# Candidates among crystals of space group P4/mmm for a wanted density

I looked for a density of 4.3 g/cm³, within 0.2 g/cm³, among 15 crystals of space group P4/mmm. Each candidate was calculated in turn, using PBE in VASP 6.6.1. These are the known mean atomic masses of the candidates:

| candidate | mean atomic mass (u) |
|---|---|
| MgSn4N | 86 |
| HoAuCl4 | 84 |
| Ge4P | 64 |
| TaAl3N4 | 40 |
| MgGe2 | 57 |
| CdBi3O | 151 |
| Al4NiPd3 | 61 |
| CuGe3Sb2I | 93 |
| TaSb | 151 |
| SiCl | 32 |
| CaSiN | 27 |
| KHfAs | 98 |
| ZnSbO | 68 |
| TiBr | 64 |
| BiSb2Se | 133 |

I chose by mean atomic mass. In earlier results for crystals of space group P4/mmm, crystals with a higher mean atomic mass mostly have a higher density.

First up was BiSb2Se. The result was 7.8 g/cm³. That is too high, so I picked a crystal with a lower mean atomic mass: ZnSbO, at 68 u. It gave 5.6 g/cm³. From the last two results, a linear estimate suggests a mean atomic mass of about 30 u. So I ran SiCl, whose mean atomic mass of 32 u is closest. That gave 2.7 g/cm³. The last two results, on a straight line, call for a mean atomic mass near 52 u. Among the remaining crystals, MgGe2 is closest with 57 u. Its result was 4.3 g/cm³. This one fits, so I stopped here.